Using HSE06 in the unnamed plane-wave code, we searched for the biaxial strain in the (10-10) plane at which MnGaRu2 (Heusler) has a volume per atom of 13.65 Å³, within 0.03 Å³. Only -1.5, -0.75, 0, +0.75 and +1.5 % are available as settings for the runs.

Starting at −1.5 %, we obtain 13.10 Å³. The current result is too low. Because stretching a crystal usually gives it more volume, the search moved to 0 %, which gave 13.38 Å³.

From a straight line through the last two results, the target lies at about +1.45 %. At +1.5 %, the closest setting, the value is 13.67 Å³. The target was 13.65 Å³, and this result is within the tolerance. The search ended after three runs.